The goal is the pressure at which Mo (bcc) has a mean nearest-neighbour distance of 2.640 Å, to within 0.005 Å. Each run uses PET-MAD-S 1.6 in UPET 0.3.1. Only 0, 5, 10 and 20 GPa are open to calculation.

The first run, at 0 GPa, gives 2.738 Å.

Current value: too high. Because pressure usually brings the atoms closer together, we move to 10 GPa. Result: 2.688 Å.

A straight line through the last two results points to 19.6 GPa. The nearest setting we can use is 20 GPa. It gives 2.641 Å.

Close enough to the target of 2.640 Å. The search ends after three runs.